For Ta2W2Mo3 (C2/m), the question is at which biaxial strain in the (001) plane the density reaches 15.38 g/cm³, within 0.02 g/cm³. Calculations with PBEsol in VASP answer it one run at a time. The calculations can only be carried out at a fixed set of settings, namely -2.4, -1.6, -0.8 and 0 %.

The first run, at 0 %, gives 15.07 g/cm³. The value so far is too low. Since stretching a crystal usually lowers its density, the next setting to try is -0.8 %, on the side this points to. It gives 15.18 g/cm³.

The last two points, joined by a straight line, suggest about -2.25 %. So the next run is at -2.4 %, the nearest setting, with a result of 15.38 g/cm³. This is close enough to the target of 15.38 g/cm³, so the search stops after three runs.